A search among crystals of four elements for a given formation energy

Using PBEsol in VASP, we calculate the formation energy of 10 crystals of four elements one by one until one reaches −1.1175 eV/atom within 0.1000 eV/atom.

Each candidate already has a calculated volume per atom, shown in the table.

```
candidate   structure  volume per atom (Å³)
MgCdSi2P4         I-4                  20.8
BaSr2Ti3O9     P4/mmm                  12.1
NiPdTe2Se2       P2/m                  20.8
Y2AlRe2Sb        Amm2                  20.5
WMoS2O2          Cmmm                  14.1
Rb8GeSnS8       F-43m                  32.3
Zr2HfSiO8          Pm                  11.4
YScSi2O7         C2/c                  12.3
Mg3ZnSi4N8         P1                  10.6
ZrHf2TiO8        Cmmm                  11.9
```

Earlier work on crystals of four elements shows the formation energy mostly rising together with the volume per atom, so candidates with a larger volume per atom are expected to have a higher formation energy.

Our first calculation, on Rb8GeSnS8, returns −0.9705 eV/atom.

Too high. The next candidate, MgCdSi2P4, has a smaller volume per atom (20.8 Å³) and yields −0.3108 eV/atom.

The result for MgCdSi2P4 moves away from the target, against the rule of thumb, so the volume per atom is not all that counts. The search goes on. Since the value lies above the target, we choose a smaller volume per atom and calculate WMoS2O2 (14.1 Å³), which gives −1.1390 eV/atom.

That matches the target of −1.1175 eV/atom, and the search stops after three runs.